The lattice parameter b of Al3Cu4Ru3 (Pm) was to be brought to 4.093 Å, within 0.005 Å, by choice of the pressure. The runs used LDA in SIESTA 5.4.2. Runs were possible only at the following settings: 0, 2.5, 5 and 10 GPa.

The run at 0 GPa came first and gave 4.116 Å.

The next setting, 2.5 GPa, was chosen on the side indicated by the fact that pressure usually shortens the lattice parameters, as the value so far was too high. It gave 4.093 Å.

With this the target was reached within the tolerance. The search took two runs in total.